The task is to find, among 12 crystals that contain niobium, one with a band gap of 3.09 eV within 0.20 eV. Candidates are calculated one by one with HSE06 in VASP.

The table lists the known mean atomic mass of every candidate.

| candidate | mean atomic mass (u) |
|---|---|
| NbSi2 (I4/mmm) | 49.7 |
| SrNbNO2 (P4mm) | 45.3 |
| Nb6AlGa (Pm-3) | 81.8 |
| KNaTaNbO6 (Pmmm) | 43.2 |
| NbN (WC type) | 53.5 |
| Nb6AlSn (Pm-3) | 87.9 |
| NbAgN2 (R-3m) | 57.2 |
| NbPt (CsCl type) | 144.0 |
| LiNbO3 (R3c) | 29.6 |
| TaNb3Ga4O16 (C2) | 41.4 |
| LiNbN2 (R-3m) | 32.0 |
| NbRuAs (half-Heusler) | 89.6 |

Earlier results for crystals that contain niobium show that those with a higher mean atomic mass mostly have a smaller band gap. This guides the choice among the candidates.

The first candidate is NbSi2, with a band gap of 0.00 eV. Too low, so the search moves to a lower mean atomic mass. The choice is LiNbO3, with 29.6 u, which gives 5.12 eV. A straight line through the two latest results gives about 37.6 u for the mean atomic mass. The nearest candidate left, TaNb3Ga4O16 at 41.4 u, gives 4.82 eV. This is too high, so the next candidate has a higher mean atomic mass: SrNbNO2, at 45.3 u. It gives 3.14 eV. The result lies within the tolerance, so this crystal is the one sought. The search took four runs.